# Identifying a crystal of specified maximum zone-centre phonon frequency without LO shift among crystals that contain tungsten

The question addressed is which of 10 crystals that contain tungsten reaches a maximum zone-centre phonon frequency without LO shift of 487 cm⁻¹, within 20 cm⁻¹. The maximum zone-centre phonon frequency without LO shift is obtained candidate by candidate from MACE-MPA-0 calculations in MACE. For all candidates, the mean atomic mass is available in advance, as shown below.

| candidate | structure | mean atomic mass (u) |
|---|---|---|
| Zr3HfW2N6 | P-3m1 | 75.32 |
| ZrWSi | Ima2 | 101.05 |
| WPN3 | Amm2 | 51.37 |
| TiW2Si2C5 | R3m | 53.18 |
| Zr2TaAlW4 | P4/mmm | 140.72 |
| IrWO4 | P2_1/c | 73.34 |
| TaW5 | Cmmm | 183.36 |
| ZrTa3WC5 | Cm | 87.80 |
| W2Mo2Si7Ge | Pm | 69.07 |
| FeCo3Cu3W | P-4m2 | 75.89 |

For crystals that contain tungsten, earlier results indicate that the maximum zone-centre phonon frequency without LO shift is mostly lower where the mean atomic mass is higher. This trend is used to choose the next candidate. Starting with Zr2TaAlW4, one obtains a maximum zone-centre phonon frequency without LO shift of 238 cm⁻¹. Since the result is too low, the search moves to a lower mean atomic mass. The candidate ZrWSi, whose mean atomic mass is 101.05 u, gives 267 cm⁻¹. This is too low, so a crystal with a lower mean atomic mass is taken next. The choice is W2Mo2Si7Ge, with a mean atomic mass of 69.07 u, and it gives 391 cm⁻¹. As the result falls short of the target, the next candidate should have a lower mean atomic mass. TiW2Si2C5, at 53.18 u, is chosen and yields 706 cm⁻¹. No untried candidate has a mean atomic mass between 53.18 u and 69.07 u, which is the range indicated by the results so far and by the rule guiding the search. The search is therefore closed after four runs. The closest result was 391 cm⁻¹, for W2Mo2Si7Ge.